Selecting from crystals that contain manganese by formation energy

The task is to find which of 12 crystals that contain manganese has a formation energy of −0.2505 eV/atom, within 0.0400 eV/atom. The formation energy is calculated for one candidate at a time with PBE in VASP. The table below lists the mean nearest-neighbour distance of every candidate, as known from earlier calculations.

```
candidate,structure,mean nearest-neighbour distance (Å)
MnFe3Pd4,I4/mmm,2.695
Mg2Mn6CN,P4/mmm,2.080
MnFeCo3Pt3,P4mm,2.552
MnRu3,Pmmm,2.626
Mn6AlGaC2,Fm-3m,2.059
MnCuSe2,R-3m,2.625
MgMnS2,Cm,2.596
MnGeS3,R3c,2.354
MnCoBi4,P2/m,2.672
Zr3Mn3Sn2,P-6m2,2.994
Mn3Al,I4/mmm,2.576
NaLiMn2O4,P2/m,2.020
```

In earlier results for crystals that contain manganese, the formation energy has mostly been higher where the mean nearest-neighbour distance is larger, so the mean nearest-neighbour distance serves as a guide for picking candidates.

Our first calculation, for MnFe3Pd4, gives a formation energy of −0.0633 eV/atom. Since the value is too high, we pick MgMnS2, whose mean nearest-neighbour distance is smaller at 2.596 Å. The calculation gives −0.8526 eV/atom. Fitting a straight line to the last two results places the target at a mean nearest-neighbour distance of about 2.672 Å. MnCoBi4, at 2.672 Å, is the closest of those left, and its result is 0.1699 eV/atom. Drawing a straight line through the last two results, we expect the target near a mean nearest-neighbour distance of 2.641 Å. The closest remaining candidate is MnRu3 at 2.626 Å, which gives 0.0881 eV/atom. The result is above the target. We move to a crystal with a smaller mean nearest-neighbour distance, MnCuSe2 at 2.625 Å, and obtain −0.2614 eV/atom. That settles it after five runs: this crystal is the one we were looking for.